Among 11 crystals of three elements, we searched for one with a formation energy of -0.3290 eV/atom to within 0.0500 eV/atom. Each candidate was calculated in turn with PBEsol as implemented in VASP 6.6.1. The candidates and their known mean atomic mass are listed below.

```
candidate  structure  mean atomic mass (u)
Lu2Sc2Si3      P-6m2                    75
ZrTiS4         P-4m2                    45
TiWN2           Pmm2                    65
CrNiP          P-62m                    47
NiBiP         Pca2_1                   100
Al4CoCu       P4/mmm                    38
W2Mo3N5        P-6m2                    73
SiPbBi2         P3m1                   163
Ti3VO8          C2/m                    27
NaHO            Cmcm                    13
BaLiSb      P6_3/mmc                    89
```

For crystals of three elements, earlier results indicate that the formation energy is mostly higher where the mean atomic mass is higher. The choice of candidates follows this trend.

The first candidate was W2Mo3N5, with a formation energy of -0.4469 eV/atom. The value was too low. The next candidate, Lu2Sc2Si3, has a higher mean atomic mass of 75 u, and it gave -0.3391 eV/atom. It is therefore the crystal that was looked for. The search required two runs.